A crystal with a target minimum direct gap from a set of crystals that contain magnesium

Which of 10 crystals that contain magnesium has a minimum direct gap of 0.45 eV within 0.10 eV is determined by r2SCAN calculations in VASP 6.6.1, one candidate at a time.

Earlier calculations give the volume per atom of each candidate, listed below.

```
candidate    structure  volume per atom (Å³)
MgHg2PbTe4         R3m                  37.9
Mg4Hg2TeSe5       P3m1                  28.3
Mg2ZnCdSeS3         Cm                  23.3
MgPbSe2           R-3m                  24.9
Mg2SeS           I-42d                  24.3
MgHgTe2           P3m1                  34.7
Y2MgP2Br2          R3m                  28.7
Mg3ZnS4           R-3m                  17.2
Mg2ZnCd2Te5        R3m                  33.3
Mg6WTeO12          R-3                  10.9
```

Among crystals that contain magnesium, a larger volume per atom has mostly gone with a smaller minimum direct gap in earlier results. The search uses this as a guide.

We start with Y2MgP2Br2, which gives 1.68 eV.

Since the value exceeds the target, MgHg2PbTe4 follows, with a larger volume per atom (37.9 Å³) and a result of 0.47 eV.

With the target of 0.45 eV met within tolerance, this crystal ends the search. In total, two runs were made.